**Finding the right share of Se replaced by S for a chosen elastic constant C11 in ZrSe2 (CdI2 type)**

The aim is to find the share of Se replaced by S that gives ZrSe2 (CdI2 type) an elastic constant C11 of 143.5 GPa, within 1.0 GPa. This is worked out with a series of calculations using r2SCAN+D3(BJ) in VASP 6.6.1. The choice is limited to the settings that can actually be calculated, namely 0, 25, 75 and 100 %.

The first run, at 75 %, gives 136.6 GPa.

That lies below the target. To see which way to go, a second run is made at 0 %, and it gives 119.0 GPa.

The last step made things worse, so the search turns back to 100 % on the other side. There the result is 144.1 GPa.

That is close enough, and the search ends.